Which of these 13 films with (110) faces that contain silicon has a surface energy of 1.15 J/m², within 0.06 J/m²? We calculate the surface energy with PBEsol in VASP, one candidate at a time.

Before starting, it helps to look at what is already known. The mean nearest-neighbour distance of each candidate has been calculated before and is given below.

| candidate | crystal structure | film | mean nearest-neighbour distance (Å) |
|---|---|---|---|
| NiSiGe(110) | half-Heusler | 5.9 Å | 2.363 |
| SiGeO4(110) | I4_1md | 6.5 Å | 1.766 |
| ZrTiSi4(110) | C2/m | 7.0 Å | 2.471 |
| MgSiAs2(110) | I-42d | 6.3 Å | 2.388 |
| TiNbSi4(110) | F222 | 8.3 Å | 2.497 |
| Hf2Ni3Si4(110) | Cmce | 4.8 Å | 2.341 |
| NiRuSi2(110) | P4/mmm | 6.2 Å | 2.421 |
| MgSiN2(110) | I-42d | 8.1 Å | 1.792 |
| HfTiSi2(110) | Pmc2_1 | 9.0 Å | 2.487 |
| ZrPtSi(110) | half-Heusler | 6.4 Å | 2.528 |
| NiSi(110) | Pmmn | 8.8 Å | 2.299 |
| Re2Si(110) | I4/mmm | 10.3 Å | 2.515 |
| VNiSi(110) | half-Heusler | 7.7 Å | 2.295 |

Earlier results for films with (110) faces that contain silicon show that those with a larger mean nearest-neighbour distance mostly have a higher surface energy. We use this to guide the choice.

For MgSiN2(110), our first candidate, the calculation gives 2.22 J/m².

Since we are above the target, we move to a smaller mean nearest-neighbour distance. The candidate is SiGeO4(110) (1.766 Å), and it gives 1.13 J/m².

This result agrees with 1.15 J/m² within the tolerance, and the search ends with this crystal after two runs.